At what strain along [001] under uniaxial stress does SrZrTiPbO6 (P4mm) have a minimum direct gap of 2.24 eV, within 0.01 eV? PBEsol runs in SIESTA 5.4.2 are used to find out. At -3, -1.5, 0, +1.5 and +3 % a run is possible, and at no other setting.

A first calculation at 0 % returns 2.29 eV. That is too high. One run cannot show which way to go, so a second one follows at -3 %. It gives 2.21 eV.

From the last two runs, a linear estimate gives roughly -1.9 %. -1.5 % is the nearest setting on offer, and it yields 2.24 eV. That meets the target: -1.5 %, with 2.24 eV, after three runs.

Below, each run from the text above appears in sequence.

```
strain (%),minimum direct gap (eV)
0,2.29
-3,2.21
-1.5,2.24
```